We sought the crystal among 12 crystals that contain arsenic whose density is 7.68 g/cm³, within 0.20 g/cm³. The density was calculated for one candidate at a time with MACE-MPA-0 in MACE. Each candidate is listed below with its known mean atomic mass.

```
candidate	mean atomic mass (u)
Mn2As2O7 (C2/m)	33.8
Al8SbAs7 (Pm)	53.9
B2SbAs (R3m)	54.6
B2AsPO8 (I-4)	21.3
BaBiAsO6 (P312)	57.5
B8Sb4AsP3 (I-4m2)	46.3
LaLuTaAsO8 (Cm)	58.1
HfRh3Ir3As4 (Amm2)	124.0
ScBAsP (R3m)	40.4
Mo6As5P (P-62m)	81.8
Al4Ga4As5PN2 (Cm)	51.3
CaBiAsO6 (P312)	46.7
```

Earlier results for crystals that contain arsenic show that those with a higher mean atomic mass mostly have a higher density. This trend guides the choice of candidates.

1. The first calculation, for ScBAsP, gave 3.65 g/cm³.
2. To raise the result, the next candidate needed a higher mean atomic mass. Mo6As5P, with 81.8 u, gave 8.71 g/cm³.
3. To lower the result, the next candidate needed a lower mean atomic mass. LaLuTaAsO8, with 58.1 u, gave 7.55 g/cm³.

It is therefore the crystal that was looked for. The search required three runs.